### Target minimum direct gap of Ga4Te3S (P3m1): determination of the required biaxial strain in the (0001) plane

The biaxial strain in the (0001) plane at which the minimum direct gap of Ga4Te3S (P3m1) reaches 1.875 eV within 0.030 eV is sought. It is determined by PBE0@PBE calculations with GPAW. The calculations were based on structures previously relaxed with PBE+D3(BJ). Runs are restricted to -3, -2, -1 and 0 %, and no other settings can be used.

At 0 %, a value of 1.264 eV is obtained.
With the end of the range already tried and found too low, the remaining settings all lay on one side. Of these, −2 % was chosen next. It gave 1.656 eV.
A linear estimate from the last two runs puts the target near −3.1 %. At −3 %, the closest setting available, 1.876 eV is obtained.
The target of 1.875 eV is thus met within the tolerance, and the search is concluded after three runs.